Which strain along [010] under uniaxial stress gives ScGaB2N4 (Amm2) a minimum direct gap of 2.672 eV, within 0.005 eV? To find out, we ran LAK calculations in VASP at several settings. Structural relaxation had been done separately, with PBEsol, prior to the calculations reported here. Only the settings -0.5, 0, +0.5 and +1 % were available for the runs.

Starting at +1 %, we obtain 2.609 eV. The starting setting was at one end of the range, and the value it produced is too low. This leaves only settings on one side to try. We therefore continue with +0.5 %, which yields 2.641 eV. Drawing a straight line through the two most recent points gives roughly +0.02 % for the target. The closest setting we can use is 0 %, and it yields 2.672 eV. Since this matches the target of 2.672 eV within the tolerance, no further runs are needed.